Runs with r2SCAN in GPAW 26.7.0 search for the pressure that brings the change in volume per atom of Pd (fcc) to -2.31 %, within 0.10 %. Runs are possible only at 1.5, 3, 4.5 and 6 GPa.

At 6 GPa, the first result is -2.92 %. Run one took an extreme setting and fell short. Settings on one side are all that is left. Trying 3 GPa gives -1.53 %. The last two results, joined by a straight line, point to about 4.7 GPa. At 4.5 GPa, the closest setting, the value is -2.24 %. Here the search ends, since the result is within the tolerance.